Searching crystals that contain indium for a given band gap

To find which of 13 crystals that contain indium reaches a band gap of 2.11 eV (within 0.05 eV), I ran PBEsol in Quantum ESPRESSO 7.5 on one candidate after another.

For each candidate I already had the mean atomic mass, shown in this table.

| candidate | structure | mean atomic mass (u) |
|---|---|---|
| YAl4InN6 | Cm | 33 |
| Al2In2AsP3 | Fmm2 | 56 |
| YAl2InN4 | Pmm2 | 39 |
| YSc4InN6 | C2/m | 39 |
| In7Sb3As4 | R3m | 105 |
| In3As2P | I-4m2 | 88 |
| InBSbAs | P3m1 | 81 |
| InAlSb2 | R3m | 96 |
| GaInAs2 | Cm | 84 |
| InCuSe2 | R3m | 84 |
| ScIn3B3 | R3m | 60 |
| Y2InN3 | C2/c | 56 |
| Ga5InAs5P | Cm | 72 |

I chose the next candidate using a trend from earlier results: for crystals that contain indium, a higher mean atomic mass mostly means a smaller band gap.

I began with InBSbAs. Its band gap comes out at 0.00 eV.

The value is too low, so YAl2InN4 is tried next for its lower mean atomic mass of 39 u. It gives 1.22 eV.

To bring the value up, YAl4InN6 is chosen for its lower mean atomic mass (33 u). Result: 2.13 eV.

This crystal is the one I was searching for.